This section follows a search for the share of Te replaced by Se that brings the lattice parameter b of CdSn2Pb3Te6 (Cmmm) to 18.631 Å, with a tolerance of 0.050 Å, based on PBEsol runs in VASP 6.6.1. Runs are available at 0, 33.3, 50, 83.3 and 100 % and at no other settings, which means the setting in question can only be one of these.

At 100 %, the first value obtained is 17.838 Å.

With the first run placed at an extreme setting and its result too low, the remaining choices all lay on one side of it. The search therefore continued with 50 %, and the result there was 18.366 Å.

A linear estimate from the last two results places the target near 25 %. The closest setting available is 33.3 %, where the value is 18.659 Å.

This satisfies the tolerance, and the search is complete.